Calculations with r2SCAN in GPAW 26.7.0 are run on 12 crystals of space group C2 in turn. The aim is a minimum direct gap of 2.22 eV. The tolerance is 0.10 eV. The table below gives the known formation energy of each candidate. The values are taken from earlier calculations.

\begin{tabular}{lr}
\hline
candidate & formation energy (eV/atom) \\
\hline
LaTa2AlSe8 & -1.017 \\
ZnGa4CdSe8 & -0.758 \\
Nb2Pb3O8 & -2.156 \\
ScAlCdTe2S2 & -1.070 \\
LaTa2AlS8 & -1.295 \\
Al2In4B2Sb3As5 & -0.114 \\
Si2CO6 & -2.241 \\
MgAlInTe2S2 & -0.933 \\
In2Au2SeS3 & -0.449 \\
Ta2Pb3O8 & -2.183 \\
Sc3Al2InN6 & -1.436 \\
V2Pb3O8 & -2.054 \\
\hline
\end{tabular}

Earlier results for crystals of space group C2 show that those with a higher formation energy mostly have a smaller minimum direct gap. This guides the choice of candidates. The first calculation is for Ta2Pb3O8. The minimum direct gap is 3.59 eV. The target is lower than this result. The next choice is Sc3Al2InN6, whose formation energy is higher, at -1.436 eV/atom. It gives 2.17 eV. The target of 2.22 eV is met by this crystal. The search stops after two runs.